For Si3PbC (C2/m), we vary the pressure until the mean nearest-neighbour distance matches 2.0894 Å to within 0.0020 Å, calculated with rev-vdW-DF2 in VASP. Only the settings 0, 2, 4 and 8 GPa are admissible for the calculations.

The first run, at 0 GPa, gives 2.1101 Å. The value obtained so far is too high. It is known that pressure usually brings the atoms closer together, so the search moves to 2 GPa and obtains 2.0999 Å.

The last two results, joined by a straight line, meet the target at roughly 4.1 GPa. At 4 GPa, the nearest setting, the calculation yields 2.0905 Å. The search is complete after three runs, since this value matches the target within the tolerance.

Below, the runs appear in the order in which they were made.

| pressure (GPa) | mean nearest-neighbour distance (Å) |
|---|---|
| 0 | 2.1101 |
| 2 | 2.0999 |
| 4 | 2.0905 |